### Finding the biaxial strain in the (111) plane at which Ga (I-43d) reaches a given strain normal to the plane

The task is to determine at which biaxial strain in the (111) plane the strain normal to the plane of Ga (I-43d) comes to −1.70 % within 0.10 %. Each run is an r2SCAN calculation in VASP 6.6.1. We are restricted to the settings -1, -0.5, +0.5 and +1 %, and no other runs can be performed.

We begin at +0.5 % and obtain −0.93 %.

At this stage the value is too high. It is known that a crystal that is stretched in a plane usually gets thinner across it, and so the setting +1 % should bring the value closer to the target. The run gives −1.63 %. The result is within the tolerance of the target, so we stop here, having made two runs.